I search for the shear strain between [001] and [110] that gives AlSb (zinc blende) a band gap of 0.914 eV, within 0.020 eV. The runs use PBEsol in ABINIT 10.8.3. The available runs cover 0, +1.8, +3.6 and +5.4 %, with nothing in between.

The first run, at 0 %, gives 1.139 eV. The first run was made at an extreme of the available settings, and the value obtained was too high. Only the settings on one side therefore remain, and +1.8 % is taken next. It gives 1.049 eV.

The last step goes the right way but not far enough, so I move on to +5.4 %. It gives 0.732 eV. A straight line through the last two results points to about +3.3 %. I run +3.6 %, the closest setting available, and it gives 0.911 eV. It falls within the tolerance, which ends the search after four runs.